The question here is at which thickness of a film with (110) faces the band gap of AlAs (zinc blende) reaches 1.033 eV, to within 0.010 eV. We answer it with PBE calculations in ABINIT 10.8.3. Only a fixed set of settings is available for the runs, namely 4.1, 8.1, 12.2 and 16.2 Å.

The first run, at 8.1 Å, gives 1.181 eV.

The result lies above the target, but from a single run the right direction is unknown. A run at 16.2 Å gives 1.030 eV.

This result meets the target within the tolerance, so we stopped the search at this point.